## Search among crystals that contain hafnium for a target band gap

The target was a band gap of 1.62 eV, within 0.07 eV, among 14 crystals that contain hafnium. Calculations used HSE06 in VASP, one candidate at a time. All structures were taken from prior relaxations with r2SCAN+D3(BJ).

The mean atomic mass of each candidate was already known and is listed below.

```
candidate   structure  mean atomic mass (u)
Hf2TiS6          C2/m                    66
ZrHf2Se4S2         Cm                    92
Hf2CS2         I4/mmm                    87
Hf2TiS6         P-3m1                    66
HfPtSe2S2        P3m1                    99
Hf2TiSe6        P-3m1                    98
Hf2SeS3         P-3m1                    89
Hf2TiSe3S3         Cm                    82
Zr2HfSe3S3       P3m1                    77
HfTiTeSe2S       P3m1                    91
HfSnSeS3         C2/m                    79
ZrHfS4           C2/m                    66
HfS2        CdI2 type                    81
HfWSe4             Cm                   113
```

The choice of candidates followed a trend seen in earlier results for crystals that contain hafnium: where the mean atomic mass was higher, the band gap was mostly smaller.

Candidate 1, HfS2, gave a band gap of 1.84 eV.

Since the value exceeded the target, Hf2CS2 was chosen for its higher mean atomic mass of 87 u. Its result was 0.00 eV.

Linear estimate of the mean atomic mass at the target: about 82 u. Nearest remaining candidate: Hf2TiSe3S3 (82 u). Result: 0.92 eV.

Search outcome: no match after three runs. Expected mean atomic mass of the wanted crystal, from the data and the search rule: 81 u to 82 u. Untried candidates in that range: none. Closest result: HfS2, 1.84 eV.